Calculations with PET-OMat-S+D3(BJ) in UPET 0.3.1 are used to find, among 13 crystals of space group Cm that contain selenium, one whose formation energy is -0.5331 eV/atom within 0.0500 eV/atom. Candidates are taken one at a time.

The mean atomic mass of each candidate is already known and is listed below.

| candidate | mean atomic mass (u) |
|---|---|
| AlGaIn2Se6 | 80.0 |
| Mo2TeSeS2 | 77.1 |
| Cd2Hg2Te3Se | 136.0 |
| Al6Se5S | 49.1 |
| Sn4Se3S5 | 72.7 |
| ZrHf3SeS7 | 77.5 |
| ZnInCuSe3 | 80.1 |
| Cd4Te3Se | 113.9 |
| Ga4Te2SeS | 80.6 |
| InBi2SbSe6 | 112.8 |
| BiSbTe2Se | 133.0 |
| Hg4Te3Se | 158.0 |
| Hf2Se3S | 104.3 |

Earlier results for crystals of space group Cm that contain selenium show that those with a higher mean atomic mass mostly have a higher formation energy. This trend, which holds for crystals of space group Cm that contain selenium, guides the choice of candidates. The first calculation, for ZnInCuSe3, yields -0.4586 eV/atom. The value is too high. A crystal with a lower mean atomic mass is taken next, Mo2TeSeS2 (77.1 u), and gives -0.7285 eV/atom. This is too low, so the next candidate has a higher mean atomic mass: AlGaIn2Se6, with 80.0 u. It gives -0.5635 eV/atom. Being within the tolerance, this crystal satisfies the search, and no further candidates are examined.